The task is to find, among 11 crystals that contain arsenic, a crystal whose volume per atom is 28.83 Å³. A deviation of 0.50 Å³ is allowed. The calculations use PBE+D3(BJ) in GPAW 26.7.0, one crystal after another.

The mean atomic mass is known in advance for each crystal. Here are the values.

| candidate | structure | mean atomic mass (u) |
|---|---|---|
| LaAs | rock salt | 106.92 |
| AlGaAsP | R3m | 50.65 |
| NbAsBr | P3m1 | 82.58 |
| NbAs2 | I4/mmm | 80.92 |
| In2AsP | R3m | 83.88 |
| TaBiAs2Cl2 | P-6m2 | 101.78 |
| In2AsP | P-4m2 | 83.88 |
| GaInAs2 | P3m1 | 83.60 |
| ReAsF | P-6m2 | 93.38 |
| Nb2AsPS6 | Cm | 48.41 |
| LuIn2Bi2As | P-6m2 | 149.58 |

What do earlier results tell us? For crystals that contain arsenic, the volume per atom is mostly larger when the mean atomic mass is higher. We pick candidates with this in mind. We start with In2AsP (P-4m2). The result is 26.83 Å³. The result lies below the target. So we turn to ReAsF, which has a higher mean atomic mass of 93.38 u. Its value is 14.66 Å³. The value for ReAsF went away from the target. The mean atomic mass is clearly not the only factor. The search continues. We are too low. A crystal with a higher mean atomic mass should help. LuIn2Bi2As has 149.58 u and gives 35.88 Å³. We are too high. A crystal with a lower mean atomic mass should help. LaAs has 106.92 u and gives 28.73 Å³. This is the crystal sought. We found it after four runs.